We searched for the share of In replaced by Al that brought the mean nearest-neighbour distance of GaInAs2 (R3m) to 2.4896 Å, to within 0.0030 Å, using MACE-MPA-0 calculations in MACE. Only a fixed set of settings was available for the simulations: 0, 25, 50, 75 and 100 %.

Starting at 50 %, the calculation returned 2.5029 Å. The first value was too high. Without knowing which way to move, we ran a second calculation at 25 %, which gave 2.5187 Å. According to a linear estimate from the last two points, the target lay at about 71 %. The run at 75 %, the nearest setting, gave 2.4899 Å. That was close enough to 2.4896 Å, and the search ended after three runs.